We want to find the strain along [0001] under uniaxial stress at which WMoS4 (P-6m2) has a band gap of 1.42 eV, allowing 0.01 eV either way. Each run is a calculation with G0W0@LDA in ABINIT. The geometry of each crystal comes from an earlier relaxation with PBE+D3(BJ), a separate method. Runs are available at 0, +1.2, +2.4 and +3.6 % and at no other settings.

The first run, at 0 %, gives 1.28 eV.

The value from the first run, made at the end of the range, is too low. The remaining settings all lie on one side, so +2.4 % comes next. It yields 1.42 eV.

That is within the tolerance, and no further runs are needed.